## Finding the right biaxial strain in the (100) plane for a chosen density in AgAuTe4 (P2/c)

At which biaxial strain in the (100) plane does the density of AgAuTe4 (P2/c) reach 8.535 g/cm³, within 0.030 g/cm³? Calculations with PBE+D3(BJ) in CP2K can answer this. Runs were possible at a fixed set of settings only. These were -4.5, -3, -1.5 and 0 %.

The first run is at -4.5 %. It gives 8.836 g/cm³. It is known that stretching a crystal usually lowers its density. With the value too high, the search turns to -1.5 %. The result there is 8.347 g/cm³.

A linear estimate puts the target at roughly -2.7 %. We try -3 %, the nearest setting, and get 8.531 g/cm³. That meets the target of 8.535 g/cm³. The answer is -3 %, with 8.531 g/cm³, found after three runs.